Which of these 9 crystals that contain cobalt reaches a mean nearest-neighbour distance of 2.50 Å (within 0.01 Å)? We check one candidate after another with r2SCAN calculations in the unnamed plane-wave code. The table below gives the mean atomic mass of each candidate, which is known beforehand.

| candidate | structure | mean atomic mass (u) |
|---|---|---|
| ZnFe2Co4Si | P4/mmm | 55 |
| CaCoNiSi2 | I-4m2 | 43 |
| Co5Rh | Pmm2 | 66 |
| CoRu7 | P4/mmm | 96 |
| CoCuW2 | P4/mmm | 123 |
| Hf3VCo4 | Im-3m | 103 |
| CoMo | CsCl type | 77 |
| Co3Ni4Cu3 | P3m1 | 60 |
| TiCo6Mo | P-6m2 | 62 |

For crystals that contain cobalt, earlier results suggest that the mean atomic mass and the mean nearest-neighbour distance tend to rise together: a higher mean atomic mass mostly means a larger mean nearest-neighbour distance. That guides which candidate to try.

The first candidate is CoRu7, and its mean nearest-neighbour distance comes out as 2.62 Å. That is too high, so we pick a crystal with a lower mean atomic mass next: Co5Rh, whose mean atomic mass is 66 u. It gives 2.46 Å. A straight line through the last two results puts the target at a mean atomic mass of about 74 u. Of the candidates left, CoMo comes nearest (77 u), and it gives 2.60 Å. We stopped here without a match. Going by the results so far and the rule we searched with, the crystal we want should have a mean atomic mass between 66 u and 77 u, but none of the untried candidates falls in that range. The closest we got was Co5Rh, at 2.46 Å.